Question: which of 14 crystals that contain barium has a formation energy of -2.1199 eV/atom, within 0.1000 eV/atom? The formation energy is calculated one candidate at a time with LDA in VASP.

Earlier calculations give the mean nearest-neighbour distance of each candidate:

| candidate | mean nearest-neighbour distance (Å) |
|---|---|
| Ba6SiGeO2 (P4/mmm) | 2.836 |
| Ba2PCl (R-3m) | 3.156 |
| Ba2AgAuBi2 (P-6m2) | 3.063 |
| BaCaVO4 (I4mm) | 2.080 |
| BaMn2BiSb (P3m1) | 2.734 |
| BaCaHf2O6 (P4/mmm) | 2.192 |
| BaCaPb2O6 (P4/mmm) | 2.262 |
| Ba2Bi2Se5 (P-3m1) | 3.037 |
| BaZr2PbO6 (Pmm2) | 2.170 |
| BaS (P6_3/mmc) | 3.036 |
| Ba2ScNbO6 (P4/mmm) | 2.157 |
| BaCuTeF (P4/nmm) | 2.606 |
| BaZr2PbO6 (Pm) | 2.149 |
| BaS (zinc blende) | 2.975 |

Among crystals that contain barium, a larger mean nearest-neighbour distance has mostly gone with a higher formation energy in earlier results. The search uses this to pick candidates. The search starts at BaCaVO4, which gives a formation energy of -3.0759 eV/atom. Below target. Next is BaCuTeF, with a larger mean nearest-neighbour distance of 2.606 Å: -2.0499 eV/atom. The result is close enough to -2.1199 eV/atom, and the search ends with this crystal.